# The volume per atom of Au2PdPt (P2/m) and the strain along [100] under uniaxial stress needed to hit the target

To see where the volume per atom of Au2PdPt (P2/m) comes to 15.824 Å³ within 0.005 Å³, I varied the strain along [100] under uniaxial stress and calculated each case with EAM in LAMMPS. Runs are possible only at -1.5, -0.75, 0, +0.75 and +1.5 %.

At +0.75 %, the first result was 15.849 Å³. The value so far was too high. Since stretching a crystal usually gives it more volume, I knew which side to go to, and the next run at -0.75 % gave 15.796 Å³. Following a straight line through the last two results, I expected the target near +0.04 %. So I tried 0 %, the nearest setting, and got 15.821 Å³. This meets the target of 15.824 Å³ within the tolerance, and I ended the search after three runs.